**Tuning the volume per atom of C (R-3m) by biaxial strain in the (0001) plane**

Which biaxial strain in the (0001) plane gives C (R-3m) a volume per atom of 8.89 Å³, within 0.02 Å³? This is determined with rev-vdW-DF2 in VASP. The available settings are limited to -0.75, 0, +0.75 and +1.5 %.

First run at +1.5 %: 9.04 Å³.

The value so far is too high. Since stretching a crystal usually gives it more volume, the next run uses +0.75 %, which gives 8.90 Å³.

The result is within the tolerance, and the search stops.